### Films that contain calcium: search for a crystal with the required ionisation energy

Calculations with HSE06@PBE in GPAW were run one candidate at a time to find which of 12 films that contain calcium gives an ionisation energy of 5.39 eV within 0.20 eV. The structures were not relaxed in these runs. They had been relaxed earlier with PBEsol.

Previously calculated band gaps of the candidates are listed below.

```
candidate       crystal structure                    film  band gap (eV)
BaCa2As2(100)              Cmc2_1                   6.9 Å          0.922
CaPbS2(11-20)                R-3m                   6.1 Å          0.984
SrCa2F6(100)               I4/mmm                   7.8 Å          7.636
BaCaH2Cl2(100)                  –  9 Å, Ca at the surface          5.149
BaCa2F6(10-10)              P-3m1                  14.0 Å          7.555
CaC2(010)                    C2/c                   8.2 Å          3.397
CaSb2O6(11-20)              P-31m                  10.5 Å          3.571
SrCaS2(110)                     –  8 Å, Ca at the surface          3.378
CaLi2SiO4(100)              I-42m                  12.6 Å          5.636
CaCdF4(100)                  C2/m                   6.2 Å          6.523
Ca2SbCl(11-20)               P3m1                   9.2 Å          1.895
Ca4SbPO(100)                 I4mm                   9.1 Å          0.713
```

The candidates were ordered using a trend found in earlier results for films that contain calcium: those with a larger band gap mostly had a higher ionisation energy.

Run one was done for CaPbS2(11-20) and gave 4.25 eV.

Since the value fell short of the target, SrCaS2(110) was chosen for its larger band gap of 3.378 eV. The result was 5.35 eV.

This crystal fulfilled the target, 5.39 eV, and the search ended after two runs.